One candidate at a time, PBE runs in VASP 6.6.1 look for a crystal among 11 films that contain zinc with an electron affinity of 4.68 eV, within 0.05 eV.

Each candidate's band gap, taken from earlier calculations:

<table>
<tr><th>candidate</th><th>crystal structure</th><th>film</th><th>band gap (eV)</th></tr>
<tr><td>Zn3Si2GeN6(10-10)</td><td>P31m</td><td>4.7 Å</td><td>1.0</td></tr>
<tr><td>LiZnSb(10-10)</td><td>P6_3mc</td><td>7.7 Å</td><td>0.3</td></tr>
<tr><td>Ba2ZnMoO6(110)</td><td>Fm-3m</td><td>11.6 Å</td><td>2.0</td></tr>
<tr><td>ZnSb(010)</td><td>Pbca</td><td>11.7 Å</td><td>0.4</td></tr>
<tr><td>MgZnCd2S2O2(110)</td><td>Amm2</td><td>3.5 Å</td><td>2.3</td></tr>
<tr><td>ZnCdO2(010)</td><td>Pmc2_1</td><td>12.1 Å</td><td>0.5</td></tr>
<tr><td>Mg2Zn3SnSe3S3(10-10)</td><td>P31m</td><td>18.1 Å</td><td>1.3</td></tr>
<tr><td>ZnCdTe2(11-20)</td><td>P3m1</td><td>9.0 Å</td><td>1.7</td></tr>
<tr><td>Zn3Cd2SeS4(11-20)</td><td>R3m</td><td>4.0 Å</td><td>2.4</td></tr>
<tr><td>Zn6Cd2TeS7(11-20)</td><td>–</td><td>8 Å, Te at the surface</td><td>2.2</td></tr>
<tr><td>ZnCdTeSe(11-20)</td><td>R3m</td><td>10.9 Å</td><td>1.3</td></tr>
</table>

The choice is guided by earlier results for films that contain zinc: a larger band gap has mostly come with a smaller electron affinity. First up is MgZnCd2S2O2(110), at 3.49 eV. To go up, the next choice is ZnCdO2(010), whose band gap of 0.5 eV is smaller. It gives 5.03 eV. From the last two results, a straight line points to a band gap near 0.9 eV. Zn3Si2GeN6(10-10) is nearest among those left, with 1.0 eV, and gives 4.65 eV. That matches the target of 4.68 eV, so this is the crystal sought, found after three runs.